This section finds the biaxial strain in the (0001) plane at which GaInSbP (P3m1) has a strain normal to the plane of 1.2 %, within 0.1 %. The runs use LDA in CP2K 2026.2. The calculations cover only the settings -2.4, -1.2, +1.2 and +2.4 %.

Starting at +1.2 %, the value is -0.5 %. So far the value is too low. It is known that a crystal that is stretched in a plane usually gets thinner across it. The search therefore moves to -1.2 %, which gives 0.6 %. A straight line through the last two points crosses the target at about -2.5 %. The run at -2.4 %, the nearest setting, gives 1.1 %. This meets the target of 1.2 % within the tolerance. The search is complete.